Finding the strain along [0001] under uniaxial stress that gives LaNiSnH2 (P6_3/mmc) the wanted transverse strain

Using PET-OMat-S in UPET 0.3.1, we look for the strain along [0001] under uniaxial stress at which the transverse strain of LaNiSnH2 (P6_3/mmc) equals -0.6 % to within 0.1 %. Keep in mind that calculations are available only at -3, -1.5, +1.5 and +3 %, so the answer has to be one of these settings.

A first run at -1.5 % gives 0.2 %. So far the result is too high. Recall that a crystal that is stretched in one direction usually shrinks across it. Following that, we try +1.5 % next and obtain -0.2 %.

From the last two runs, a linear estimate gives roughly +4.5 %. The closest available choice is +3 %, where we find -0.6 %. That is within the tolerance, which ends the search after three runs.